### Finding the biaxial strain in the (001) plane that gives Si5GeN8 (Pm) the wanted minimum direct gap

Problem: at which biaxial strain in the (001) plane does the minimum direct gap of Si5GeN8 (Pm) reach 3.902 eV, to within 0.020 eV? We answer this with LDA calculations in CP2K. Before the calculations, all structures were relaxed with a different method, PBEsol. Keep in mind that calculations are available only at 0, +0.75, +1.5 and +2.25 %, so the answer has to be one of these settings.

Starting at 0 %, we find 4.183 eV.

Result of the first run, at an extreme setting: too high. Settings on one side are therefore excluded, and +1.5 % is run next. It gives 3.970 eV.

From the last two runs, a linear estimate gives roughly +1.98 %. The closest available choice is +2.25 %, where we find 3.863 eV.

We have run out of settings. The results for +1.5 % and +2.25 %, two neighbours in the list, bracket the target of 3.902 eV, but each misses it by more than the tolerance allows. The nearer one is +2.25 % with 3.863 eV. Linear interpolation between the two suggests a value of about +1.98 % would hit the target.